This section determines the biaxial strain in the (0001) plane at which the mean nearest-neighbour distance of Ge7Sn (P3m1) equals 2.528 Å to within 0.002 Å, using PBE calculations in GPAW. The available runs are restricted to -3, -1.5, 0, +1.5 and +3 %, and no intermediate settings can be computed.

The search begins at 0 %, where the value is 2.517 Å. The current value is too low. It is known that stretching a crystal usually moves its atoms apart. The search therefore moves to +3 %, which yields 2.536 Å.

A linear estimate from the last two runs gives about +1.7 %. Since +1.5 % is the nearest available setting, it is used next, yielding 2.527 Å. Since this is within the tolerance, the search terminates here, having required three runs.